Which strain along [0001] under uniaxial stress gives Zr2AlC (P6_3/mmc) a volume per atom of 17.39 Å³? A deviation of up to 0.01 Å³ is accepted. The volume per atom is calculated with r2SCAN in VASP 6.6.1. The available settings are -1, -0.5, 0, +0.5 and +1 %. No others can be computed.

At +0.5 %, the result is 17.44 Å³.
The value so far is too high. Since stretching a crystal usually gives it more volume, the next setting is 0 %. It gives 17.39 Å³.
That is within the tolerance, so no further run is needed. Total: two runs.